**Adjustment of the uniaxial stress of Mn2FeCo (Pmm2) by strain along [001] under uniaxial stress**

The following runs, performed with MACE-MPA-0 in MACE, seek the strain along [001] under uniaxial stress that brings the uniaxial stress of Mn2FeCo (Pmm2) to 5.13 GPa, with a tolerance of 0.60 GPa. Calculations are available only at the following settings: -2, -1, +1 and +2 %.

The first run, at -2 %, gives -5.75 GPa.

So far the result is too low. It is known that more stretching needs more tensile stress. The search therefore moves to -1 %, which yields -2.84 GPa.

From the last two runs, a linear estimate puts the target at about +1.7 %. Of the settings available, +2 % lies closest, and there the result is 5.39 GPa.

The deviation from the target is within the tolerance, and the search stops here.